Search among crystals of space group R3 that contain selenium for a crystal with a set band gap

It is to be found which of 8 crystals of space group R3 that contain selenium reaches a band gap of 0.676 eV to within 0.090 eV. For this, r2SCAN calculations in GPAW are run on one candidate at a time.

Earlier calculations provide the formation energy of every candidate, as shown below.

| candidate | formation energy (eV/atom) |
|---|---|
| K6NbPSe8 | -1.174 |
| Pd4TeSe7 | -0.279 |
| K6NbSbSe8 | -1.185 |
| K6NbVSe8 | -1.285 |
| Pd4Se5S3 | -0.265 |
| K6NbAsSe8 | -1.151 |
| Zn3SeS2 | -0.945 |
| Cd3Se2S | -0.773 |

Earlier results for crystals of space group R3 that contain selenium show that those with a higher formation energy mostly have a smaller band gap. This trend is used to guide the choice of candidates.

A first calculation was made for Zn3SeS2, giving 2.362 eV. Since the result was too high, Pd4Se5S3 was chosen next for its higher formation energy of -0.265 eV/atom. A value of 0.000 eV was obtained. Since the result was too low, Cd3Se2S was chosen next for its lower formation energy of -0.773 eV/atom. A value of 1.171 eV was obtained. That is too high, so the next candidate should have a higher formation energy: Pd4TeSe7, with a formation energy of -0.279 eV/atom. It gives 0.000 eV. The search has been concluded without a match. On the basis of the results obtained so far and the rule used to guide the search, the wanted crystal is expected to have a formation energy between -0.773 eV/atom and -0.279 eV/atom, but none of the untried candidates falls in that range. The closest result, 1.171 eV, was obtained for Cd3Se2S.